### Finding a target ionisation energy in sheets that contain tin

Which of 8 sheets that contain tin has an ionisation energy of 4.362 eV, within 0.030 eV? We calculate the ionisation energy one candidate at a time with r2SCAN in VASP 6.6.1. The structures were relaxed beforehand with r2SCAN+rVV10.

Earlier calculations give the band gap of each candidate. They are listed below.

| candidate | form | band gap (eV) |
|---|---|---|
| SnO | 3 layers | 0.561 |
| SnBiSbTe4 | 2 layers | 0.627 |
| SnSe | single layer | 1.380 |
| SnSb2Te4 | single layer | 0.778 |
| GeSnBi4Te8 | 2 layers | 0.829 |
| SnTe | 3 layers | 0.652 |
| GeSnSb4Te8 | single layer | 0.621 |
| GeSnS3 | single layer | 2.241 |

In sheets that contain tin, a higher ionisation energy mostly goes with a larger band gap, according to earlier results. This guides the search.

We start with SnBiSbTe4, which gives 4.892 eV. Since the result is too high, the next candidate has a smaller band gap: SnO, at 0.561 eV, giving 4.373 eV. That is the crystal we were after. The search ends.